## ZrHfO4 (I4_1/a): setting the band gap by adjusting the biaxial strain in the (001) plane

To find the biaxial strain in the (001) plane at which ZrHfO4 (I4_1/a) has a band gap of 4.058 eV (within 0.010 eV), I did a series of PBEsol runs with SIESTA. I should mention that I'm limited to -1, -0.5, 0, +0.5 and +1 %, and runs at any other setting aren't possible.

To begin with I did a run at 0 % and got 4.154 eV. That is above the target. To see which way the value moves, a second run was needed, and at +1 % it gave 3.958 eV. Fitting a straight line to the last two runs points to about +0.49 %. The run at +0.5 %, as close to that as the settings allow, gave 4.063 eV. That falls within the tolerance, so no further runs were needed.